The task is to locate the biaxial strain in the (010) plane for which the density of FeAs (Pnma) equals 7.80 g/cm³, with a tolerance of 0.02 g/cm³. All runs use PBE in VASP. Runs can be carried out at -2.4, -1.2, 0, +1.2 and +2.4 %, and at no other settings.

The first run, at 0 %, gives 8.02 g/cm³. As the result is too high and stretching a crystal usually lowers its density, the search moves to +2.4 %. That run gives 7.81 g/cm³. This lies within the tolerance, and the search ends.